## Density across crystals that contain boron: a search for a target value

We search among 16 crystals that contain boron for one with a density of 6.455 g/cm³ within 0.300 g/cm³, computing one candidate at a time with r2SCAN in the unnamed plane-wave code.

Each candidate comes with a known mean atomic mass, as listed here:

\begin{tabular}{lr}
\hline
candidate & mean atomic mass (u) \\
\hline
YAl3B2N6 (P3m1) & 22.96 \\
In2B3As2P3 (R3m) & 50.48 \\
Ba3B2As4 (P2\_12\_12\_1) & 81.48 \\
CrB (Cmcm) & 31.40 \\
AlBSb2 (P3m1) & 70.33 \\
GaB2SbAs2 (P3m1) & 60.49 \\
Ga3InBSb5 (R3m) & 94.36 \\
LuRh3B2 (P6/mmm) & 84.22 \\
AlBN2 (Pmc2\_1) & 16.45 \\
AlB2N3 (R3) & 15.10 \\
Sc3Al3Ga2In3BN12 (P3) & 36.61 \\
Mg6Si2B (P-62m) & 23.65 \\
Nb6B3C (Amm2) & 60.19 \\
WB2 (P6/mmm) & 68.49 \\
TaBO4 (I4\_1/amd) & 42.63 \\
RuOsB4 (Pmm2) & 55.76 \\
\hline
\end{tabular}

For crystals that contain boron, earlier results link a higher mean atomic mass with a higher density in most cases. The next choice relies on this.

The search opens with WB2. Its density is 13.003 g/cm³.

This is too high, so we take a crystal with a lower mean atomic mass next: AlB2N3, whose mean atomic mass is 15.10 u. It gives 3.395 g/cm³.

Drawing a straight line through the last two results, we expect the target at a mean atomic mass of about 32.10 u. The nearest candidate left is CrB (31.40 u), which yields 6.352 g/cm³.

With its value inside the tolerance around the target of 6.455 g/cm³, this crystal completes the search after three runs.